The task is to find, among 16 films that contain ruthenium, one with a density of states near the Fermi level of 0.43 states/eV per atom ± 0.03 states/eV per atom. The candidates are calculated one after another with r2SCAN in the unnamed code.

Earlier calculations give the following values of mean nearest-neighbour distance for the candidates.

| candidate | crystal structure | film | mean nearest-neighbour distance (Å) |
|---|---|---|---|
| RuB2(100) | Pmmn | 14.2 Å | 1.91 |
| BaRu2O6(11-20) | P-31m | 7.9 Å | 1.93 |
| Zr3PtRuW2Si2(010) | – | 12 Å, Pt at the surface | 2.59 |
| Ru3Mo(0001) | P6_3/mmc | 6.4 Å | 2.59 |
| NiRu4(10-10) | – | 12 Å, Ni at the surface | 2.57 |
| IrRuSiGe(110) | P4mm | 6.2 Å | 2.46 |
| Al5Co4Ru(110) | P4/mmm | 8.1 Å | 2.42 |
| RuW2Mo(001) | – | 9 Å, Ru at the surface | 2.61 |
| RuWO4(100) | Cmmm | 13.6 Å | 1.91 |
| NiRuSiSn(100) | Pmn2_1 | 7.4 Å | 2.33 |
| RuOsB4(110) | Pmm2 | 4.9 Å | 1.86 |
| RuO2(110) | Pa-3 | 6.8 Å | 1.89 |
| IrRu2(100) | Immm | 5.4 Å | 2.53 |
| IrRuSi2(110) | P4/mmm | 10.5 Å | 2.46 |
| RuO3(11-20) | P6_322 | 7.1 Å | 1.79 |
| FeRu4(10-10) | – | 12 Å, Fe at the surface | 2.60 |

Earlier results for films that contain ruthenium show that those with a larger mean nearest-neighbour distance mostly have a higher density of states near the Fermi level. This guides the choice of candidates. We start with FeRu4(10-10), which gives 0.93 states/eV per atom. A candidate with a smaller mean nearest-neighbour distance should bring the value down. The next one is BaRu2O6(11-20), whose mean nearest-neighbour distance is 1.93 Å, and it gives 0.41 states/eV per atom. This crystal is the one sought, and the search ends.